**Volume per atom of NbWMo2S8 (P-6m2) as a function of pressure, and where it meets the target**

At what pressure does the volume per atom of NbWMo2S8 (P-6m2) come to 16.733 Å³, within 0.020 Å³? The runs below, done with GFN1-xTB in tblite, answer this. I should say that runs are possible at 0, 0.5, 1 and 1.5 GPa and at nothing in between.

The first setting tried was 0 GPa, and it gave 17.160 Å³.

Up to now the value is too high. It is known that pressure lowers the volume per atom. Following that, the search moves on to 0.5 GPa, where the result is 17.001 Å³.

The linear estimate from the two latest runs is about 1.34 GPa. At 1.5 GPa, the nearest setting available, the result was 16.724 Å³.

That meets the target within the tolerance, so there was no need to go further. In all, the search used three runs.

For reference, this is the full list of runs, in the same order as they were carried out.

\begin{tabular}{lr}
\hline
pressure (GPa) & volume per atom (Å³) \\
\hline
0 & 17.160 \\
0.5 & 17.001 \\
1.5 & 16.724 \\
\hline
\end{tabular}